For YScSi2O7 (C2), the biaxial strain in the (001) plane is sought at which the volume per atom comes to 12.42 Å³, within 0.01 Å³. Each run is a calculation with PBE in VASP. The set of settings at which calculations were possible is limited to -1, -0.5, 0, +0.5 and +1 %.

At 0 %, the initial run yields 12.48 Å³. The value obtained so far is too high. Since stretching a crystal usually gives it more volume, the next run uses -0.5 %, which gives 12.42 Å³. This lies within the tolerance around the target of 12.42 Å³, and the search ends after two runs.